The task was to set the share of In replaced by Al so that In2PO5 (P-1) had a formation energy of −2.25 eV/atom, within 0.03 eV/atom. Calculations with SevenNet-l3i5+D3(BJ) in SevenNet answered it. We could run the calculations at 0, 25, 50, 75 and 100 % and at no other settings.

The first run was at 0 %. It gave −1.91 eV/atom. The first run sat at the edge of the available settings, and its value came out too high. That left one side to search. 25 % came next and gave −2.06 eV/atom.

We drew a straight line through the last two results. It hit the target near 57 %. We ran the closest setting, 50 %, and got −2.26 eV/atom. That met the tolerance. The search was over after three runs.